TaW12Mo (P-1): volume per atom controlled by strain along [010] under uniaxial stress

Which strain along [010] under uniaxial stress gives TaW12Mo (P-1) a volume per atom of 16.14 Å³, to within 0.01 Å³? r2SCAN runs in the unnamed code settle this. Runs are possible only at the following settings: 0, +1, +2 and +3 %.

The search starts at +3 %, which gives 16.21 Å³. So far the value is too high, and stretching a crystal usually gives it more volume. Hence the next run uses +2 %. Result: 16.14 Å³. This lies within the tolerance of the target, so no further run is needed. Total: two runs.